The aim is to find the biaxial strain in the (001) plane that brings the strain normal to the plane of SiGeO4 (P2_1) to 1.01 %, to within 0.10 %. Each run is a calculation with PBE in Quantum ESPRESSO. Calculations are available only at -3, -1.5, +1.5 and +3 %.

A first run at −1.5 % yields 0.68 %. The value found up to this point is too low. A crystal that is stretched in a plane usually gets thinner across it, so the search moves to −3 %, where the result is 1.37 %. The search ends without a match. Between −3 % and −1.5 %, two adjacent settings, the result crosses the target of 1.01 %, although neither comes within the tolerance. Of the two, −1.5 % comes closest with 0.68 %. Interpolating linearly gives a setting of about −2.2 %.